The search covers 12 crystals that contain lead and seeks a minimum direct gap of 3.27 eV, within 0.10 eV. The minimum direct gap of each candidate is calculated separately with rSCAN in GPAW. All calculations start from structures relaxed beforehand with r2SCAN.

Each candidate's mean atomic mass is known in advance and appears in the following table.

| candidate | mean atomic mass (u) |
|---|---|
| SnPb3Te4 (P4/mmm) | 156.34 |
| Pb2SeS (P3m1) | 131.36 |
| Pb3Se2S (P-3m1) | 135.27 |
| SnPbSeS (R3m) | 109.24 |
| CsPbI2Br (Pmmm) | 134.76 |
| CsPbBr3 (cubic perovskite) | 115.96 |
| Pb6SeS5 (P2/m) | 123.54 |
| CdPbS2 (P3m1) | 95.93 |
| ScNbPb2O6 (Amm2) | 64.83 |
| ZrTiPb2O6 (P4mm) | 64.95 |
| Pb2TeSe (P4/mmm) | 155.24 |
| ZrTiPb2O6 (R3m) | 64.95 |

For crystals that contain lead, earlier results indicate that the mean atomic mass and the minimum direct gap mostly move in opposite directions: a higher mean atomic mass tends to accompany a smaller value of minimum direct gap. The choice of candidates follows this. The search starts with SnPb3Te4, whose minimum direct gap comes out as 0.56 eV. This result is too low, so the next candidate has a lower mean atomic mass: ZrTiPb2O6 (P4mm), with 64.95 u. It gives 3.30 eV. With this result the search for a crystal matching 3.27 eV is complete.